Among 8 crystals of four elements, a crystal with an effective electron mass of 0.66 mₑ, within 0.01 mₑ, is sought. Candidates are calculated one after the other with optB88-vdW in CP2K 2026.2. All calculations were performed on structures previously relaxed with r2SCAN+D3(BJ).

Earlier calculations provide the minimum direct gap of every candidate, as shown below.

| candidate | structure | minimum direct gap (eV) |
|---|---|---|
| WMo3Se2S6 | Imm2 | 1.05 |
| Na4SrTe2F2 | P4/mmm | 0.54 |
| W3MoTe2S6 | Pm | 1.41 |
| W2TeSe2S | Cm | 1.23 |
| ZrHfSn2S8 | Pm | 1.26 |
| HfSn2SeS5 | P3m1 | 1.27 |
| VReMo2S8 | Imm2 | 1.10 |
| K2ZnSiH8 | P3m1 | 2.29 |

Among crystals of four elements, a larger minimum direct gap has mostly been found together with a larger effective electron mass in earlier results. The choice of the next candidate is guided by this. A first calculation was made for K2ZnSiH8, giving 0.85 mₑ. Since the result was too high, HfSn2SeS5 was chosen next for its smaller minimum direct gap of 1.27 eV. A value of 0.49 mₑ was obtained. The value is too low. The search moves to a larger minimum direct gap. For W3MoTe2S6, with 1.41 eV, the result is 0.66 mₑ. The target of 0.66 mₑ is met by this crystal, so the search is ended here.